## Tuning the minimum direct gap of AlGaIn3As3P2 (Cm) by biaxial strain in the (001) plane

The aim is to find the biaxial strain in the (001) plane at which AlGaIn3As3P2 (Cm) has a minimum direct gap of 0.841 eV, within 0.007 eV. Method: r2SCAN in VASP 6.6.1. Calculations can be done at 0, +1, +2 and +3 % and at no other setting.

Starting at 0 % gives 0.887 eV.

Starting at the extreme setting left a value that is too high. Every remaining setting lies on one side. The next run uses +1 % and gives 0.865 eV.

A straight line through the two latest runs points to about +2.1 %. The run at +2 %, closest to it, gives 0.837 eV.

This is within the tolerance of the target, so the search ends.

Below are the runs in sequence, as described above.

\begin{tabular}{lr}
\hline
strain (\%) & minimum direct gap (eV) \\
\hline
0 & 0.887 \\
1 & 0.865 \\
2 & 0.837 \\
\hline
\end{tabular}